# What pressure brings the volume per atom of TaWTe2Se2 (P3m1) to a target value

Which pressure brings the volume per atom of TaWTe2Se2 (P3m1) to 21.46 Å³, give or take 0.20 Å³? The calculations below, done with rev-vdW-DF2 in VASP, settle it. The available runs are at 0, 2, 4 and 8 GPa, and computing at any other setting was not possible.

A first run at 0 GPa yields 23.68 Å³. Given that pressure lowers the volume per atom and that the result is too high, 4 GPa is next. That run returned 21.98 Å³. Continuing in the same direction to 8 GPa gives 20.93 Å³. Neither 4 GPa nor 8 GPa gets within tolerance, although 21.46 Å³ lies between their results and no setting sits between them. Best of the two is 4 GPa with 21.98 Å³. Linear interpolation suggests the target corresponds to about 6.0 GPa.